Which biaxial strain in the (100) plane gives Sr3Ni2O5 (Immm) a volume per atom of 14.010 Å³, to within 0.050 Å³? We find out by calculating with PET-OMat-S in UPET 0.3.1. The runs are limited to -2.4, -1.2, 0, +1.2 and +2.4 %, and nothing in between.

We begin with 0 %, which gives 14.226 Å³. Right now we are too high. Here the physics helps: stretching a crystal usually gives it more volume. That points us to -2.4 %, which gives 13.762 Å³. A straight line through the last two runs hits the target at about -1.1 %. The nearest setting we can use is -1.2 %, and it gives 13.998 Å³. That is within the tolerance, so we stop here after three runs.